**Finding a target minimum direct gap among crystals that contain germanium**

Which of these 13 crystals that contain germanium has a minimum direct gap of 2.46 eV, to within 0.20 eV? We find out by calculating candidates one after another with HSE06@PBE in GPAW. We did not relax the structures in this step. That had already been done with PBEsol.

The mean atomic mass of each candidate is already known and is listed below.

| candidate | structure | mean atomic mass (u) |
|---|---|---|
| Na2GeO3 | Cmc2_1 | 27.8 |
| ZnGeAs2 | I-42d | 72.0 |
| MgIn2GeO6 | R3 | 42.3 |
| Zr2SiGeO8 | I-4 | 34.3 |
| Mg4GeSnO8 | P3m1 | 29.8 |
| SiGeO4 | I-4m2 | 27.5 |
| Hf5GeN8 | Pm | 76.9 |
| Hf2GeSnO8 | Immm | 56.4 |
| Ge6Te3Se2S | C2/m | 84.0 |
| Zr2GeSnO8 | Cmm2 | 41.8 |
| Si5GeN8 | Cc | 23.2 |
| ZrGeO4 | R-3m | 38.0 |
| Hf2Ge3SnO9 | P3m1 | 55.8 |

Among crystals that contain germanium, those with a higher mean atomic mass mostly have a smaller minimum direct gap, judging by earlier results. That shapes which candidate we try.

For the first candidate, Zr2SiGeO8, the minimum direct gap is 6.38 eV. Since the value is too high, we try Hf5GeN8, which has a higher mean atomic mass of 76.9 u. Result: 2.46 eV. Done. Hf5GeN8 gives 2.46 eV, close enough to 2.46 eV, and it took two runs.